For MnCdTe2 (R3m), the pressure is varied until the mean nearest-neighbour distance comes to 2.759 Å within 0.002 Å. Runs use UPET 0.3.1 with PET-OMat-S. Calculations can be run at 0, 0.5, 1 and 2 GPa and at no other settings.

The first run, at 0 GPa, gives 2.771 Å. It is known that pressure usually brings the atoms closer together. As the value so far is too high, 1 GPa is chosen next and yields 2.748 Å. The linear estimate from the last two runs is about 0.52 GPa. The next run uses the nearest available setting, 0.5 GPa, and gives 2.759 Å. That is close enough to 2.759 Å, and no further runs are made.